Which of the crystals that contain copper meets a target volume per atom

Target: a volume per atom of 19.7 Å³, within 0.3 Å³. Candidates: 11 crystals that contain copper. Method: r2SCAN-L in VASP 6.6.1, one calculation per candidate. Here is the mean atomic mass of every candidate, which is known beforehand.

```
candidate    structure  mean atomic mass (u)
Cu3AsSeS3          R3m                  55.1
Cu3AsSe2S2        Cmm2                  61.0
CuPN2            I-42d                  30.6
Al3Cu2           P-3m1                  41.6
In3Cu2           P-3m1                  94.3
TiCu            P4/nmm                  55.7
Ga3Cu2           P-3m1                  67.3
La2CuO4         I4/mmm                  57.9
Cu3N         ReO3 type                  51.2
TiCu4Ir          F-43m                  82.4
CdCuAgSnSe4        I-4                  89.8
```

In earlier results for crystals that contain copper, a larger volume per atom mostly came with a higher mean atomic mass, so the mean atomic mass serves as a guide.

1. The first candidate is TiCu, with a volume per atom of 14.3 Å³.
2. The result is below the target. Moving to a higher mean atomic mass, we try TiCu4Ir (82.4 u), which gives 12.7 Å³.
3. The value for TiCu4Ir drifted away from the target despite its mean atomic mass. So mean atomic mass is not all that matters, and the search carries on. Since the value falls short, we turn to In3Cu2, with a higher mean atomic mass of 94.3 u. The result is 19.7 Å³.

This is the crystal we were looking for, found after three runs.